**Finding the biaxial strain in the (0001) plane that gives LaCo3B4O12 (R32) the wanted minimum direct gap**

The minimum direct gap of LaCo3B4O12 (R32) depends on the biaxial strain in the (0001) plane. Target: 3.79 eV, tolerance 0.01 eV. Each run is an HSE06 calculation in VASP. Structures were not relaxed in these runs. They had been relaxed earlier with PBEsol. The run grid is fixed at 0, +1, +2 and +3 %. Points between these settings cannot be run.

At 0 %, the first calculation gives 3.88 eV. Too high on the first run, which used an end setting. The remaining settings all lie on one side. Next: +1 %. Result: 3.85 eV. A linear estimate puts the target near +3.0 %. The run at +3 %, the nearest available, gives 3.67 eV. The last two points, joined by a straight line, hit the target near +1.7 %. Next run: +2 %. Result: 3.78 eV. The target was 3.79 eV. This result is within the tolerance, so the search stops.